The share of Si replaced by Ge at which Si (diamond) has a mean nearest-neighbour distance of 2.457 Å (tolerance 0.005 Å) is determined from a series of PET-OMAD-S calculations with UPET. Calculations are available only at 0, 37.5, 62.5, 75 and 100 %.

An initial calculation at 75 % gives 2.416 Å.

Too low, and with a single point the direction is undetermined. A second run at 100 % yields 2.456 Å.

This satisfies the tolerance for the target value 2.457 Å, and the search ends after two runs.